### Searching among crystals of space group P-4m2 for a target volume per atom

Using r2SCAN+rVV10 in VASP 6.6.1, we compute the volume per atom of 11 crystals of space group P-4m2 one by one until a candidate reaches 34.3 Å³ within 0.8 Å³.

The table below lists the mean atomic mass, which we know in advance for all candidates.

<table>
<tr><th>candidate</th><th>mean atomic mass (u)</th></tr>
<tr><td>SiGe3</td><td>61</td></tr>
<tr><td>Si3Sn</td><td>51</td></tr>
<tr><td>ScAlN2</td><td>25</td></tr>
<tr><td>Zr2CuSb3</td><td>102</td></tr>
<tr><td>HgPbSe2</td><td>141</td></tr>
<tr><td>AlBiSb2</td><td>120</td></tr>
<tr><td>Si3C</td><td>24</td></tr>
<tr><td>LiAlI4</td><td>90</td></tr>
<tr><td>Ga2SbP</td><td>73</td></tr>
<tr><td>Al2AsP</td><td>40</td></tr>
<tr><td>Zn2TeSe</td><td>84</td></tr>
</table>

Earlier results for crystals of space group P-4m2 show that those with a higher mean atomic mass mostly have a larger volume per atom, and this guides the choice of candidates.

1. The first candidate is Si3Sn, whose volume per atom comes out at 23.3 Å³.
2. Since the result is too low, the next candidate has a higher mean atomic mass. Zr2CuSb3 (102 u) gives 22.0 Å³.
3. The result for Zr2CuSb3 moves away from the target, against the rule of thumb, so the mean atomic mass is not all that counts. We continue the search. A higher mean atomic mass should raise the result, so we calculate HgPbSe2, with 141 u, and find 34.1 Å³.

This makes it the crystal sought, and the search stops here.